For BaSrO2 (P4/mmm), we search for the pressure that gives a lattice parameter c of 5.2089 Å within 0.0200 Å. The runs use PBEsol in VASP. Calculations are available only at 0, 3, 6 and 12 GPa.

The first run, at 6 GPa, gives 5.2451 Å. Because pressure usually shortens the lattice parameters, a result that is too high points to 12 GPa. That setting gives 5.1602 Å. No setting meets the tolerance. The target of 5.2089 Å lies between the results for 6 GPa and 12 GPa, two neighbouring settings. The closer one is 6 GPa, with 5.2451 Å. A straight line between the two results reaches the target near 8.6 GPa.